The question here is at which thickness of a film with (11-20) faces the mean nearest-neighbour distance of VN (WC type) reaches 1.9689 Å, within 0.0020 Å. We answer it with MACE-MPA-0 calculations in MACE. The available settings are limited to 4.1, 5.4, 6.8 and 8.1 Å.

The first run, at 4.1 Å, gives 1.9361 Å. The first run already used a setting at one end of the range, and its result came out too low. That leaves only the settings on one side, so the next run uses 6.8 Å, which gives 1.9701 Å. The result falls within the tolerance, so the search is finished after two runs.